### Finding the biaxial strain in the (001) plane that gives GaIn2AsP2 (Imm2) a target mean nearest-neighbour distance

The mean nearest-neighbour distance of GaIn2AsP2 (Imm2) should come to 2.524 Å, within 0.001 Å. I search over the biaxial strain in the (001) plane, with PBE in VASP 6.6.1. Only -0.75, 0, +0.75 and +1.5 % can be computed, so I stay with those.

At 0 % the result is 2.517 Å.

Current result: too low. Because stretching a crystal usually moves its atoms apart, the next setting is +0.75 %. It gives 2.524 Å. This result is within the tolerance, so no further runs are needed.